Crystals of space group R32: screening by mean nearest-neighbour distance

This section searches 11 crystals of space group R32 for one whose mean nearest-neighbour distance is 2.68 Å, within 0.03 Å. Each candidate is calculated separately with PBEsol in VASP 6.6.1.

The following table gives the known mean atomic mass of every candidate.

| candidate | mean atomic mass (u) |
|---|---|
| HfNb5N6 | 60.6 |
| TiNb5N6 | 49.7 |
| SrSc2SnO6 | 39.2 |
| Sc3AlO6 | 25.8 |
| SnSiO3 | 39.0 |
| ZnAu5 | 175.0 |
| SrSc2TiO6 | 32.1 |
| LaYSc2O6 | 41.4 |
| ZrNb5N6 | 53.3 |
| V2Al3As3 | 50.9 |
| Hf3Nb3Si2 | 108.8 |

Previous results for crystals of space group R32 show mean atomic mass and mean nearest-neighbour distance rising together in most cases, those with a higher mean atomic mass having a larger mean nearest-neighbour distance. This was used to direct the search. For the first candidate, LaYSc2O6, the mean nearest-neighbour distance comes out as 2.11 Å. The value falls short of the target. The next candidate therefore has a higher mean atomic mass: Hf3Nb3Si2, at 108.8 u, which gives 2.66 Å. This crystal is therefore the one sought.